Searching crystals that contain tellurium for a given transverse speed of sound

Which of 12 crystals that contain tellurium has a transverse speed of sound of 2.5 km/s, within 0.1 km/s? This is answered by calculating the transverse speed of sound of one candidate at a time, with SevenNet-0 in SevenNet 0.13.0. Each candidate's mean atomic mass was available from the start and is listed below.

\begin{tabular}{lrr}
\hline
candidate & structure & mean atomic mass (u) \\
\hline
Li2Ga2TeS3 & C2 & 47.1 \\
CaMg3Te8 & R-3 & 94.5 \\
Sr2WTeO8 & I-4 & 51.2 \\
Be3CdTe2S2 & Cmm2 & 57.3 \\
NaBiTeSe & R3m & 109.6 \\
ZnCd3Te4 & P-43m & 114.1 \\
SnTe & rock salt & 123.2 \\
V4GaTe8 & F-43m & 99.6 \\
Sr2TeO5 & C2/c & 47.9 \\
Mg4TeSe3 & P3m1 & 57.7 \\
Mg6TeSeS4 & P3m1 & 40.1 \\
Sr2GeTe3 & P-3m1 & 105.1 \\
\hline
\end{tabular}

Within crystals that contain tellurium, previous results show an opposite trend between the two properties: as the mean atomic mass increases, the transverse speed of sound mostly decreases. The next candidate is chosen with this in mind.

The search begins with Li2Ga2TeS3, which gives 2.1 km/s. That is below the target. The next candidate therefore has a lower mean atomic mass: Mg6TeSeS4, at 40.1 u, which gives 2.5 km/s. This is the crystal that was looked for, found after two runs.